The question considered here is which of 12 films that contain magnesium has an electron affinity of 4.6 eV, within 0.1 eV. The electron affinity is calculated for one candidate at a time with PBEsol in CP2K. Before these calculations, the structures were relaxed with a different method, r2SCAN. For each of the candidates, the band gap is already known from previous calculations and is shown below.

| candidate | crystal structure | film | band gap (eV) |
|---|---|---|---|
| Mg3SnPb2Se6(010) | C2/m | 12.4 Å | 0.74 |
| MgHf2O5(001) | Cmcm | 5.2 Å | 3.28 |
| MgZn2O3(010) | Imm2 | 9.7 Å | 1.66 |
| MgZnO2(11-20) | P3m1 | 4.9 Å | 2.15 |
| Li2MgZrO4(100) | I-4m2 | 4.2 Å | 4.05 |
| MgZnTe2(11-20) | P3m1 | 4.4 Å | 2.90 |
| MgBi2O6(100) | P4_2/mnm | 9.7 Å | 0.46 |
| MgZn4S5(11-20) | R3m | 7.8 Å | 2.60 |
| MgTaNbO6(100) | P-42_1m | 4.7 Å | 3.11 |
| MgHfIn2O6(11-20) | P-3m1 | 5.2 Å | 1.74 |
| Sr2MgWO6(100) | I4/m | 5.5 Å | 2.79 |
| MgCdTe2(11-20) | R3m | 11.4 Å | 1.75 |

Among films that contain magnesium, a larger band gap has generally gone together with a smaller electron affinity in earlier results, and the search makes use of this.

The first calculation concerns Sr2MgWO6(100), and the result is 2.2 eV. The value lies below the target. The search therefore turns to MgZn2O3(010), whose band gap of 1.66 eV is smaller, and obtains 4.6 eV. The search thus ends with this crystal, whose value matches the target of 4.6 eV within the tolerance.